The aim is to find, among 11 crystals of space group R3, a crystal whose elastic constant C13 is 90 GPa within 3 GPa. We use CHGNet 0.3.0 in the chgnet package and calculate one candidate at a time. Here are the volumes per atom of the candidates, from calculations done before.

```json
[
  {"candidate": "ScFe2BiO6", "volume per atom (Å³)": 12.143},
  {"candidate": "LaScFeBiO6", "volume per atom (Å³)": 13.272},
  {"candidate": "AlFe2BiO6", "volume per atom (Å³)": 11.447},
  {"candidate": "FeRuBi2O6", "volume per atom (Å³)": 13.075},
  {"candidate": "La2TiBiO6", "volume per atom (Å³)": 15.975},
  {"candidate": "InNi2PO6", "volume per atom (Å³)": 10.028},
  {"candidate": "VIr3O6", "volume per atom (Å³)": 10.933},
  {"candidate": "InFe2BiO6", "volume per atom (Å³)": 12.305},
  {"candidate": "Ti2FeRuO6", "volume per atom (Å³)": 10.764},
  {"candidate": "ZrTiCoNiO6", "volume per atom (Å³)": 11.143},
  {"candidate": "TiRu2PbO6", "volume per atom (Å³)": 12.090}
]
```

Earlier work on crystals of space group R3 shows that their elastic constants C13 mostly fall as their volumes per atom grow, so the volume per atom of a candidate is a fair guide to its elastic constant C13.

The search begins with Ti2FeRuO6. Its calculated elastic constant C13 is 124 GPa. This is too high, so we go to a crystal with a larger volume per atom: InFe2BiO6, whose volume per atom is 12.305 Å³. It gives 60 GPa. A linear estimate from the last two results places the target near a volume per atom of 11.583 Å³. The closest remaining candidate is AlFe2BiO6, with 11.447 Å³. It gives 91 GPa. This crystal is the one we were looking for.